Among 10 crystals of two elements, a crystal with a density of 4.905 g/cm³ within 0.100 g/cm³ is sought. The candidates are calculated one after another with PBE in the unnamed code.

For all candidates the mean atomic mass is available beforehand, as given below.

| candidate | mean atomic mass (u) |
|---|---|
| Nb2P3 (P6/mmm) | 55.75 |
| Li2B3 (P-3m1) | 9.26 |
| YAs4 (Im-3m) | 77.72 |
| GaGe (CsCl type) | 71.18 |
| SnC2 (P6_3/mmc) | 47.58 |
| BP (P4/mmm) | 20.89 |
| CaO (Fddd) | 28.04 |
| FeSi (P6/mmm) | 41.97 |
| SrB2 (Cmmm) | 36.41 |
| FeO2 (P6/mmm) | 29.28 |

Earlier results indicate that, within crystals of two elements, the density mostly rises with the mean atomic mass: those with a higher mean atomic mass have a higher density. The search was directed on this basis.

The first crystal examined is CaO, and its density is 1.958 g/cm³. To raise the result, a crystal with a higher mean atomic mass is selected: YAs4 (77.72 u). Its calculation yields 4.899 g/cm³. This crystal is therefore the one that was sought, and the search was concluded after two runs.